**A search of crystals of space group Fm-3m that contain oxygen for a specified net spin moment per atom**

We search among 10 crystals of space group Fm-3m that contain oxygen for a crystal with a net spin moment per atom of 0.102 μB, within 0.010 μB. We calculate the net spin moment per atom for one candidate at a time with SCAN in VASP 6.6.1. Before computing these values, we optimize the structures with PBEsol. The following table collects the density of states near the Fermi level of each candidate as obtained in earlier calculations.

```
candidate  DOS within 0.2 eV of the Fermi level (states/eV per atom)
Sr2CdOsO6                                                       0.39
Sr2HgOsO6                                                       0.44
Sr2CoWO6                                                        0.45
Sr2CuSbO6                                                       0.18
Ba2ZrRuO6                                                       0.72
ZrRuPb2O6                                                       0.60
Ca2ZrRuO6                                                       0.58
SrRu2PbO6                                                       0.21
La2AlFeO6                                                       0.47
ReWPb2O6                                                        0.23
```

The choice of candidates follows a trend seen in earlier results for crystals of space group Fm-3m that contain oxygen. In these, a higher density of states near the Fermi level usually comes with a smaller net spin moment per atom.

1. For Ba2ZrRuO6, the first candidate, the calculation gives 0.000 μB.
2. This is too low, so we turn to a crystal with a lower density of states near the Fermi level: Ca2ZrRuO6, with a density of states near the Fermi level of 0.58 states/eV per atom, gives 0.000 μB.
3. To bring the value up, we move to Sr2HgOsO6, which has a lower density of states near the Fermi level (0.44 states/eV per atom). Its result is 0.200 μB.
4. A straight line through the last two results puts the target at a density of states near the Fermi level of about 0.51 states/eV per atom. Of the remaining candidates, La2AlFeO6 comes closest (0.47 states/eV per atom) and gives 0.100 μB.

This crystal fulfils the criterion, which concludes the search.